Search over 11 films that contain gallium. Target minimum direct gap: 2.3 eV within 0.1 eV. Each candidate is a separate PBEsol calculation in VASP.

Known mean nearest-neighbour distances from earlier calculations, listed by candidate:

| candidate | crystal structure | film | mean nearest-neighbour distance (Å) |
|---|---|---|---|
| AlGaAsN(11-20) | R3m | 3.5 Å | 1.9668 |
| AlGaInSb3(100) | Imm2 | 8.9 Å | 2.6843 |
| Ga5As2P3(100) | C2 | 4.4 Å | 2.5229 |
| Ga2In2As3P(010) | Cm | 10.3 Å | 2.4545 |
| GaP(110) | zinc blende | 11.6 Å | 2.3345 |
| ScGaN2(001) | Fd-3m | 8.7 Å | 2.1289 |
| Ga3AsP2(11-20) | P3m1 | 5.8 Å | 2.3547 |
| Ga4Sb3As(010) | Cm | 8.5 Å | 2.5433 |
| AlGa2P3(100) | I-4m2 | 3.9 Å | 2.2850 |
| Al2Ga4Sb3As3(010) | Cm | 18.8 Å | 2.5048 |
| GaIn4Sb5(100) | Imm2 | 4.6 Å | 2.7195 |

Earlier results for films that contain gallium show a trend. Those with a larger mean nearest-neighbour distance mostly have a smaller minimum direct gap. This guides the choice of the next candidate.

The first candidate is ScGaN2(001). Its minimum direct gap comes out as 1.7 eV. Too low. So the next pick has a smaller mean nearest-neighbour distance. AlGaAsN(11-20), with 1.9668 Å, gives 2.2 eV. This is the crystal that was looked for. The search ends here.